Choosing the pressure that gives ZnPbTe2 (R-3m) its target change in volume per atom

We seek the pressure at which ZnPbTe2 (R-3m) has a change in volume per atom of -6.7 % (tolerance 0.2 %). The change in volume per atom is calculated with r2SCAN, using GPAW. We may carry out runs at 1, 2, 3 and 4 GPa and at no intermediate or additional settings.

We start at 2 GPa and obtain -3.6 %. Since the result exceeds the target and one run gives no direction, we next try 4 GPa and obtain -6.6 %. The target of -6.7 % is met at 4 GPa (-6.6 %), after two runs.